The task is to identify which of 12 point defects in crystals that contain tungsten has a change in volume per atom of 3.6 % within 0.1 %. Candidates are calculated one after another with rev-vdW-DF2, using Quantum ESPRESSO.

For each candidate, the distance to the site's neighbours has been obtained in earlier calculations. These values are collected in the table below.

| candidate | crystal structure | defect | mean distance to neighbours (Å) |
|---|---|---|---|
| WS2 | P6_3/mmc | Br-doped, cell of 24 atoms | 2.6548 |
| Ti2WMoTe8 | P3m1 | I-doped, cell of 36 atoms | 2.8253 |
| W4Te5S3 | Pm | 25% Ta | 2.7629 |
| TiWTe2Se2 | P-6m2 | 25% P | 2.4349 |
| WMo3Te6S2 | P-6m2 | Cl-doped, cell of 36 atoms | 2.5895 |
| WMoTe2S2 | P3m1 | Sb-doped, cell of 24 atoms | 2.8363 |
| NbW3Se6S2 | P3m1 | Te-doped, cell of 36 atoms | 2.7201 |
| W2Mo2Te5Se3 | P3m1 | 16.7% V | 2.5292 |
| WMoTeS3 | P3m1 | As-doped, cell of 24 atoms | 2.5619 |
| WMoSeS3 | R3m | Br-doped, −1.5% biaxial strain in the (0001) plane, cell of 24 atoms | 2.6545 |
| TaWSe4 | P-6m2 | Br-doped, cell of 24 atoms | 2.6902 |
| TiWSe4 | P-6m2 | Nb-doped, cell of 24 atoms | 2.5955 |

Candidates were chosen with reference to earlier results for point defects in crystals that contain tungsten, which show that a larger distance to the site's neighbours mostly goes with a larger change in volume per atom.

Starting with Br-doped TaWSe4, a value of 0.3 % is obtained. A crystal with a larger distance to the site's neighbours is required because the result lies below the target. Sb-doped WMoTe2S2, with a distance to the site's neighbours of 2.8363 Å, is calculated next and gives 3.6 %. As this value lies within the tolerance of the target, the search among the crystals was concluded with this candidate.